## Searching crystals that contain aluminium for a chosen shear modulus

Which of 12 crystals that contain aluminium has a shear modulus of 33.0 GPa, within 2.0 GPa? The shear modulus is calculated for one candidate at a time with rev-vdW-DF2 in CP2K. The following table gives the volume per atom of the candidates, taken from earlier calculations.

```
candidate            volume per atom (Å³)
YAl2 (cubic Laves)                   20.3
Al2TeC (R3m)                         19.6
AlInTe2 (P-6m2)                      34.5
Li2AlAg (F-43m)                      15.6
TiAlC2 (P4/mmm)                      10.0
Al3Rh (Cu3Au type)                   14.5
BaAl2Te4 (I422)                      35.7
YAl2InN4 (P-42m)                     13.6
Al2In2SbP3 (Amm2)                    25.7
Al3SbAs2 (Imm2)                      25.6
Al3AsP2 (I-4m2)                      21.6
BaAl2 (cubic Laves)                  26.0
```

Among crystals that contain aluminium, a larger volume per atom mostly goes with a lower shear modulus, as earlier results show. We use this to choose among the candidates. The first candidate is Al3AsP2. Its shear modulus comes out as 44.7 GPa. To lower the result, we choose a larger volume per atom. The candidate Al3SbAs2 (25.6 Å³) gives 36.1 GPa. Linear estimate: a volume per atom of about 27.0 Å³. Nearest candidate left: BaAl2, with 26.0 Å³. Result: 30.4 GPa. The result is below the target. The next choice is a crystal with a smaller volume per atom: Al2In2SbP3, at 25.7 Å³. It gives 32.6 GPa. No further crystals need to be checked, because this result is within the tolerance. This crystal is the one that was looked for.